# Crystals that contain aluminium: matching a target shear modulus

Which of 12 crystals that contain aluminium has a shear modulus of 46.0 GPa, within 0.7 GPa? Each candidate is calculated in turn. The calculations use LAK in VASP 6.6.1.

For each candidate, the formation energy is known from previous calculations. The table collects these values.

| candidate | structure | formation energy (eV/atom) |
|---|---|---|
| Al4Sb3As | P-43m | -0.3001 |
| Al4As3P | Pmm2 | -0.6250 |
| Al4SbAs3 | P-43m | -0.4644 |
| Al3Sb2As | P3m1 | -0.3143 |
| AlNi | CsCl type | -0.6154 |
| AlInAs2 | P-4m2 | -0.5012 |
| Al2InAsP2 | P3m1 | -0.5668 |
| AlP | wurtzite | -0.7533 |
| Al3As2P | I-4m2 | -0.6362 |
| AlSb | zinc blende | -0.2470 |
| Al4As3P | P-43m | -0.6237 |
| Al4SbAs3 | Pmm2 | -0.4722 |

Earlier results for crystals that contain aluminium show a trend. Those with a higher formation energy mostly have a lower shear modulus. This guides the choice. The rule applies only to crystals that contain aluminium.

1. The search starts with Al4SbAs3 (Pmm2). The result is 43.8 GPa.
2. This lies below the target. The search moves to a lower formation energy. The candidate is AlInAs2 (-0.5012 eV/atom), and it gives 37.7 GPa.
3. For AlInAs2, the value went the wrong way. The rule of thumb failed here. The formation energy alone does not decide. The search continues. Since the value is too low, the next crystal should have a lower formation energy. The choice is Al2InAsP2, at -0.5668 eV/atom, and it yields 45.6 GPa.

The target is met by Al2InAsP2, with 45.6 GPa. In all, three runs were made.